Finding a crystal with the wanted elastic constant C13 among crystals that contain niobium

The question is which of 9 crystals that contain niobium has an elastic constant C13 of 87.4 GPa, within 6.0 GPa. I calculated candidates one at a time using MACE-MPA-0 in MACE 0.3.16.

The table below gives the volume per atom of each candidate, taken from earlier calculations.

| candidate | volume per atom (Å³) |
|---|---|
| ZrHf2NbO8 (I-42m) | 11.4 |
| Nb2CuRu (P4/mmm) | 15.7 |
| NbRuCN (P3m1) | 11.1 |
| NbAlWC (P6_3mc) | 13.8 |
| Nb2RuC (P6_3/mmc) | 14.1 |
| HfTi2Nb2N5 (R3m) | 10.5 |
| NbWGe4 (P4/mmm) | 16.0 |
| Ti2NbVN4 (R3m) | 9.7 |
| TiNb2MoN4 (P-3m1) | 10.4 |

The choice follows a trend seen earlier among crystals that contain niobium, where a larger volume per atom mostly goes with a lower elastic constant C13. For Nb2RuC, the first one I calculated, the elastic constant C13 is 169.8 GPa. To bring the value down I chose NbWGe4, with a larger volume per atom (16.0 Å³). It gives 84.8 GPa. This crystal fits the target within the tolerance, and I stopped the search after two runs.